## Tuning the biaxial strain in the (001) plane to reach a chosen density for TiZnO3 (Pna2_1)

Task: find the biaxial strain in the (001) plane that gave TiZnO3 (Pna2_1) a density of 4.95 g/cm³, to within 0.01 g/cm³. The calculations were done with PBE in the unnamed code. Runs could be carried out only at -1.5, 0, +1.5 and +3 %, so the search was restricted to these settings.

We began at 0 % and obtained 5.13 g/cm³. Given a value that was too high, and given that stretching a crystal usually lowers its density, the search moved to +1.5 %. The calculation returned 5.03 g/cm³. Treating the last two results as lying on a straight line gave an estimate of about +2.7 %, so the next run was made at +3 %, yielding 4.95 g/cm³. The value was within the tolerance of the target, which ended the search.